## Searching crystals of three elements for a given minimum direct gap

Target: a minimum direct gap of 2.89 eV, within 0.10 eV. Candidates: 8 crystals of three elements. Each is calculated in turn with optB86b-vdW in VASP.

Known values of the formation energy, from earlier calculations:

| candidate | formation energy (eV/atom) |
|---|---|
| LaAlO3 (cubic perovskite) | -3.6136 |
| PbTiO3 (cubic perovskite) | -2.5514 |
| Mg3ZnO4 (Cmmm) | -2.6129 |
| ZrTiO4 (P-4m2) | -3.3796 |
| GaInTe2 (P-6m2) | -0.2880 |
| SiSn3C4 (P-43m) | 0.5343 |
| Mg3ZnO4 (P4/mmm) | -2.6115 |
| ZrGeO4 (P-4m2) | -2.5282 |

The choice is guided by earlier results for crystals of three elements: where the formation energy is higher, the minimum direct gap is mostly smaller.

For Mg3ZnO4 (P4/mmm), the first candidate, the minimum direct gap comes out as 3.53 eV.

The last result is too high. A higher formation energy points to ZrGeO4 (-2.5282 eV/atom), which gives 1.04 eV.

The result falls short of the target, so a crystal with a lower formation energy follows. PbTiO3, with -2.5514 eV/atom, gives 1.61 eV.

The search stops here. Judging by the results and the rule that guided the search, a crystal with 2.89 eV should have a formation energy from -2.6115 eV/atom to -2.5514 eV/atom. No candidate still untried has a formation energy in that window. The closest was Mg3ZnO4 (P4/mmm), with 3.53 eV.